**Selecting one of the crystals that contain copper by mean nearest-neighbour distance**

Which of 14 crystals that contain copper has a mean nearest-neighbour distance of 2.402 Å, within 0.020 Å? I calculated the mean nearest-neighbour distance with PET-OMat-S+D3(BJ) in UPET, one candidate at a time. The table below gives the known mean atomic mass of every candidate.

| candidate | mean atomic mass (u) |
|---|---|
| LuCuIN (P3m1) | 94.86 |
| AlCuCl4 (P2/m) | 38.72 |
| Cu4SiCS6 (C2) | 40.55 |
| AlGaCu2Se4 (I-4) | 67.46 |
| Al2Cu2Bi2S3Cl8 (P6_3/m) | 57.58 |
| Cu2ZnSnS4 (Pmn2_1) | 54.93 |
| TlCuSe2 (I-42d) | 106.47 |
| Ga5CuS8 (P-42m) | 47.76 |
| ScZnCdCuS4 (I-4) | 51.82 |
| Cu2HgSiTe4 (I-4) | 108.27 |
| ScCu3Se3 (R-3) | 67.50 |
| Cu2ZnSnS4 (I-42m) | 54.93 |
| Ga2Cu2SeS3 (C2) | 55.21 |
| GaInCu2O4 (Pnnm) | 46.95 |

Among crystals that contain copper, earlier results show that those with a higher mean atomic mass mostly have a larger mean nearest-neighbour distance. I used this to guide the choice.

I started with Cu2ZnSnS4 (I-42m), which gives 2.305 Å. Since the result is too low, the next candidate has a higher mean atomic mass. I chose AlGaCu2Se4 (67.46 u), which gives 2.403 Å. This is the crystal sought, with a value that matches 2.402 Å within the tolerance.